Which of 15 crystals that contain sodium has an effective hole mass of 2.2 mₑ, to within 0.1 mₑ? To answer this, candidates are calculated one after another with r2SCAN, using VASP.

Earlier calculations give the following values of the minimum direct gap for the candidates.

```
candidate   structure  minimum direct gap (eV)
Na2TaNbO6          C2                     4.44
NaLiTa2Se6       Amm2                     1.49
NaIn3P2Te2      P-4m2                     0.87
NaAlSi2O6        C2/c                     6.36
Na6SbAsO8         P23                     3.30
NaZr2BiO6          R3                     3.69
NaInS2          I-42d                     2.54
Na2CrO4          Cmcm                     2.89
NaTaO3          Fd-3m                     3.60
NaAsSe2           R3m                     1.51
K3NaSe2O6         P-3                     5.10
NaN3             R-3m                     4.87
Na2SrPbS4       I-42m                     2.06
NaIrS2          P-3m1                     1.57
NaYbSe2          R-3m                     3.41
```

Within crystals that contain sodium, earlier results suggest that the effective hole mass is mostly larger where the minimum direct gap is larger. The candidates are chosen with this in mind. The search started from NaIrS2, for which the calculated effective hole mass is 0.9 mₑ. As the value is too low, the search moved to a larger minimum direct gap, taking NaYbSe2 (3.41 eV). The outcome was 0.4 mₑ. The outcome for NaYbSe2 departs from the rule of thumb, as it moved away from the target. This shows that minimum direct gap alone does not decide the matter. The search goes on. As the value is too low, the search moved to a larger minimum direct gap, taking NaAlSi2O6 (6.36 eV). The outcome was 2.6 mₑ. The result lies above the target. Accordingly, K3NaSe2O6 was selected, whose minimum direct gap of 5.10 eV is smaller. Its calculation yielded 2.3 mₑ. This crystal is therefore the one sought, and the search is concluded after four runs.